This search runs through 13 crystals of four elements, one PBE calculation in Quantum ESPRESSO at a time, until a mean nearest-neighbour distance of 1.99 Å, within 0.04 Å, turns up.

The search can draw on the mean atomic mass, known for all candidates and listed below.

| candidate | mean atomic mass (u) |
|---|---|
| ZrHfNb2N4 (Pmc2_1) | 63.94 |
| Sc2FeCoO6 (R3) | 30.07 |
| AlGa2InSe6 (Cm) | 75.51 |
| SrCaBr3Cl (R3m) | 67.14 |
| Rb2ZrWCl6 (P-3m1) | 65.87 |
| AlIn3Sb3N (R3m) | 93.84 |
| Ti12Si4BC (P-62m) | 39.42 |
| AlNiCuRu (F-43m) | 62.57 |
| CrCuGe2O6 (R3) | 35.68 |
| AlCoCuPt (P4mm) | 86.14 |
| ZrInNiAu (P4mm) | 115.43 |
| CoNi2RuSi8 (P4/mmm) | 41.84 |
| Cs6TeSF2 (Fm-3m) | 99.51 |

Earlier data on crystals of four elements suggest that the mean atomic mass and the mean nearest-neighbour distance rise together: a higher mean atomic mass mostly comes with a larger mean nearest-neighbour distance. The choice of candidates follows this. The search starts with AlGa2InSe6. Its mean nearest-neighbour distance is 2.47 Å. Since the value lies above the target, we choose CoNi2RuSi8 for its lower mean atomic mass, 41.84 u. Its result is 2.34 Å. To bring the value down, we try Sc2FeCoO6, with a mean atomic mass of 30.07 u, which is lower. It returns 1.96 Å. This is the crystal the search is after, found after three runs.